Target: strain normal to the plane of −0.434 % for InAlN2 (R3m), within 0.080 %. Setting to vary: biaxial strain in the (0001) plane. Calculations with PBEsol in VASP 6.6.1. Settings are limited to -1.6, -0.8, +0.8 and +1.6 %. Other values cannot be run.

At −1.6 % the value is 0.827 %.
So far the value is too high. We know that a crystal that is stretched in a plane usually gets thinner across it. That points to +0.8 %, which gives −0.409 %.
This is within the tolerance of the target. The search ends.